**Finding the strain along [110] under uniaxial stress that gives Si (diamond) a chosen maximum zone-centre phonon frequency without LO shift**

We look for the strain along [110] under uniaxial stress that brings the maximum zone-centre phonon frequency without LO shift of Si (diamond) to 516.65 cm⁻¹ within 0.40 cm⁻¹, using PBEsol in Quantum ESPRESSO. Only -2, -1, 0, +1 and +2 % are available as settings for the runs.

A first run at −1 % returns 513.26 cm⁻¹.
This falls short of the target, and one point cannot tell the direction. A second run at −2 % gives 516.74 cm⁻¹.
That is close enough to the target 516.65 cm⁻¹, and the search ends. It takes two runs in total.
An interpolation between the runs gives about −1.97 % for exactly 516.65 cm⁻¹.